This search varies the number of layers for GaInS2 (P6_3mc) until its band gap comes within 0.1 eV of 2.4 eV. Each run uses HSE06+D3(BJ) in VASP. All structures were relaxed with r2SCAN+D3(BJ) before these calculations. Runs are possible only at 1, 2, 3 and 4 layers.

We start at 3 layers and get 2.0 eV.

That is too low. One run does not show which way to go, so a second run follows at 2 layers. It gives 2.4 eV.

The result is close enough to the target of 2.4 eV. The search stops here.